Problem: at which pressure does the mean nearest-neighbour distance of Zn3HgS4 (Pm) reach 2.3011 Å, to within 0.0030 Å? This is answered by calculations with PBEsol in VASP. Restrict the search to 0, 1.5, 3, 4.5 and 6 GPa, since these are the only settings at which runs can be carried out.

A first calculation at 0 GPa yields 2.3432 Å.

The value so far is too high. Since pressure usually brings the atoms closer together, the next setting to try is 3 GPa, which gives 2.3144 Å.

A straight line through the two latest results meets the target near 4.4 GPa, so the next run is at 4.5 GPa: 2.3015 Å.

That lies within the tolerance, and the search is complete after three runs.